This entry records a search among 13 crystals that contain chlorine for one with a band gap of 7.97 eV, within 0.20 eV. Candidates are calculated one after another with HSE06@PBE, using GPAW. These calculations start from structures that had already been relaxed with PBE. The mean atomic mass of each candidate is already known and is listed below.

```
candidate	mean atomic mass (u)
Li6S2ICl (P4/mmm)	26.81
LuBi2ClO4 (P4/mmm)	86.55
SrClF (P4/nmm)	47.36
LiAg3Cl4 (C2/m)	59.04
BaCSNCl (P2_1/m)	46.17
Rb2PdCl4 (P4/mmm)	59.88
Sr2SeCl2 (Ibam)	65.02
Rb2PtCl6 (Fm-3m)	64.30
BeCl2 (P3_121)	26.64
Mg8As4Br3Cl (R-3m)	48.08
Cs4NbBiBr3Cl9 (Cm)	77.35
TlClO4 (F-43m)	50.64
SrCaNCl (R3m)	44.29
```

For crystals that contain chlorine, previous results suggest that the band gap is mostly smaller when the mean atomic mass is higher, and the candidates are chosen with this in mind. The first calculation, for Mg8As4Br3Cl, gives a band gap of 1.36 eV. As the result is too low, the search moves to a lower mean atomic mass, choosing BeCl2 (26.64 u). This gives 7.86 eV. This is the crystal being sought, so the search ends here.